Among 10 crystals of space group R3m that contain nitrogen, which one has an effective electron mass of 0.180 mₑ, to within 0.009 mₑ? Each candidate is calculated in turn with PBE, using VASP.

For each candidate the minimum direct gap is known from earlier work, and the values are shown below.

```
candidate   minimum direct gap (eV)
YSc2GaN4                        1.5
Sc4Al2GaN7                      1.6
ZrGe2N4                         0.8
HfSi4GeN8                       1.5
Al5P4N                          0.6
YSc3InN5                        1.4
Si4GePbN8                       1.0
ScAl2InN4                       2.4
Al4P3N                          0.4
Al2GaB2N5                       3.4
```

To guide the choice, we rely on earlier results for crystals of space group R3m that contain nitrogen: where the minimum direct gap is larger, the effective electron mass is mostly larger as well.

1. For Al5P4N, the first candidate, the calculated effective electron mass is 0.209 mₑ.
2. Since the value is too high, we try Al4P3N, whose minimum direct gap is smaller at 0.4 eV. The result is 0.182 mₑ.

This is the crystal we were looking for, so the search stops here.